This search asks which biaxial strain in the (0001) plane gives Si2SnC3 (P3m1) a volume per atom of 12.01 Å³, with a tolerance of 0.03 Å³. The answer comes from a series of calculations with PET-OMAD-S in UPET. Only -3, -2, -1 and 0 % are available as settings for the runs, and any answer must be chosen from among them.

The first run is made at −1 % and gives a value of 12.24 Å³.

With a value that is too high, we can use what physics tells us to pick the next setting. In this case stretching a crystal usually gives it more volume, which points toward −3 %, and that setting gives 11.81 Å³.

A linear estimate from the last two runs points to roughly −2.1 %. The nearest setting we can use is −2 %, which gives 12.02 Å³.

The result lies within the tolerance, which means the search is finished. Reaching 12.01 Å³ took three runs.